Runs with PET-OMAD-S in UPET 0.3.1 determine the share of La replaced by Sc at which LaSiGe (I-4m2) has a mean nearest-neighbour distance of 2.5921 Å, within 0.0070 Å. Runs are possible at 0, 25, 50, 75 and 100 % only.

At 75 %, the first calculation gives 2.5457 Å.

This is below the target. One run does not show which way to move, so a second run follows at 100 %. It gives 2.5331 Å.

Reversing direction, the search tries 50 %, which yields 2.5889 Å.

With this result inside the tolerance, the search concludes after three runs.